# Search over strain along [100] under uniaxial stress for a target density of Sr2HfTiO6 (P4/mmm)

The aim was to find the strain along [100] under uniaxial stress at which the density of Sr2HfTiO6 (P4/mmm) reached 6.311 g/cm³, within 0.008 g/cm³. Each run was a CHGNet 0.3.0+D3(BJ) calculation in the chgnet package. No runs were possible at settings other than -3, -1.5, 0, +1.5 and +3 %.

A first run was made at 0 %, giving 6.346 g/cm³.

The value so far was too high. Since stretching a crystal usually lowers its density, the next run used +3 %, which gave 6.270 g/cm³.

From the last two runs, a linear estimate placed the target near +1.4 %. The closest setting that could be used was +1.5 %, where the value was 6.308 g/cm³.

This met the target within the tolerance. In all, three runs were made.

The following table records every run described above, in order of execution.

| strain (%) | density (g/cm³) |
|---|---|
| 0 | 6.346 |
| 3 | 6.270 |
| 1.5 | 6.308 |